Among 16 crystals of two elements, the aim is to find one whose elastic constant C11 equals 140 GPa to within 9 GPa. Candidates are calculated one after another with PET-MAD-S 1.6 in UPET 0.3.1.

The table below lists the volume per atom of every candidate, taken from earlier calculations.

| candidate | structure | volume per atom (Å³) |
|---|---|---|
| NaBr | CsCl type | 25.0 |
| Pt3Sn | Cu3Au type | 16.2 |
| TaPd8 | I4/mmm | 15.1 |
| Nb7Mo | I4/mmm | 17.9 |
| SiO2 | Fd-3m | 16.9 |
| LiGa | Fd-3m | 14.8 |
| RbN3 | P4/mmm | 19.6 |
| ZrAg | P4/nmm | 20.1 |
| BeAu | P2_13 | 13.0 |
| PbF2 | fluorite | 17.4 |
| LaBi3 | Cu3Au type | 31.0 |
| Cu3Pt | Cu3Au type | 12.5 |
| MgSe | zinc blende | 26.4 |
| NbS | NiAs type | 15.7 |
| Sn3N4 | P31c | 17.0 |
| Nb3W5 | Im-3m | 16.7 |

Within crystals of two elements, earlier results link a larger volume per atom to a smaller value of elastic constant C11 in most cases. The candidates are chosen accordingly. The first candidate is Sn3N4, with an elastic constant C11 of 185 GPa. Because the result is too high, RbN3 is calculated next. Its volume per atom of 19.6 Å³ is larger, and it yields 29 GPa. From a linear estimate, the target corresponds to a volume per atom of about 17.8 Å³. The search continues with Nb7Mo, whose volume per atom of 17.9 Å³ is nearest, and obtains 141 GPa. This crystal fulfils the condition, which concludes the search.